Out of 11 crystals of space group P3m1, I want one whose minimum optical phonon frequency comes to 32.78 cm⁻¹ within 5.00 cm⁻¹. The calculations use PET-OMat-S in UPET, and I do them for one candidate at a time. I collected the bulk modulus of the candidates from earlier calculations in the following table.

| candidate | bulk modulus (GPa) |
|---|---|
| Al4Ir2Ru2Mo | 158 |
| ZrTiWN3 | 288 |
| Ge15Pb | 50 |
| Zn6TeS5 | 59 |
| Mg2Cd4Te3S3 | 42 |
| CuAuSn2 | 72 |
| MgMnO2 | 107 |
| ZrWC | 202 |
| Mg4Hg2SeS5 | 51 |
| VW2CN2 | 341 |
| NiPd2WSi2 | 181 |

I picked the candidate using earlier results for crystals of space group P3m1, where the minimum optical phonon frequency is mostly higher when the bulk modulus is higher.

The first candidate is Al4Ir2Ru2Mo, with a minimum optical phonon frequency of 53.55 cm⁻¹.

Since the result is above the target, I picked a crystal with a lower bulk modulus: MgMnO2, at 107 GPa. It gives 132.07 cm⁻¹.

The result for MgMnO2 moved away from the target, against the rule of thumb, so bulk modulus is not the only factor. I continue the search. Since the result is above the target, I picked a crystal with a lower bulk modulus: Mg2Cd4Te3S3, at 42 GPa. It gives 19.51 cm⁻¹.

A straight line through the last two results puts the target at a bulk modulus of about 50 GPa. Of the remaining candidates, Ge15Pb comes nearest (50 GPa), and it gives 23.73 cm⁻¹.

That is too low, so the next candidate should have a higher bulk modulus. I chose CuAuSn2, whose bulk modulus is 72 GPa. It gives 31.83 cm⁻¹.

The result meets the target value 32.78 cm⁻¹, so this is the crystal I was looking for.